Search among 11 crystals of space group Fmmm for a density of 19.792 g/cm³, within 0.500 g/cm³. Method: PET-MAD-S 1.6 in UPET 0.3.1, one candidate per run. For each candidate the mean atomic mass is known in advance:

| candidate | mean atomic mass (u) |
|---|---|
| VW2Si4Ge2 | 75.1 |
| ReW2 | 184.6 |
| In2TeS | 97.3 |
| ZrTi2Cd2Sn2 | 92.7 |
| W4Mo | 166.3 |
| WMo4 | 113.5 |
| Al2TeS | 53.4 |
| Ga2TeS | 74.8 |
| Ti4Si3Ge | 43.5 |
| Sc2AlIn3N6 | 45.4 |
| LaTaN2O | 72.8 |

For crystals of space group Fmmm, earlier results indicate that mean atomic masses and densities mostly rise together. Candidates are chosen accordingly.

Candidate 1, Ti4Si3Ge: density 4.869 g/cm³. Below target. W4Mo, whose mean atomic mass is higher at 166.3 u, gives 17.351 g/cm³. The value is too low. ReW2, with a higher mean atomic mass of 184.6 u, comes next and gives 19.767 g/cm³. ReW2 meets the target of 19.792 g/cm³ with 19.767 g/cm³, after three runs.